## Target film height of TaSnS4 (single layer): search over the biaxial strain in its plane

This search seeks the biaxial strain in its plane for which the film height of TaSnS4 (single layer) equals 2.77 Å within 0.01 Å. All runs are MACE-MPA-0 calculations in MACE. Only the settings -1.2, 0, +1.2 and +2.4 % are available for calculation.

A first calculation at 0 % gives 2.85 Å.
The value lies too high. To find which way to go, the next run is at +1.2 %, and it gives 2.81 Å.
A linear estimate from the last two runs places the target near +2.4 %. The run at +2.4 %, the nearest available setting, gives 2.77 Å.
The target is met within the tolerance. The search ends with this run.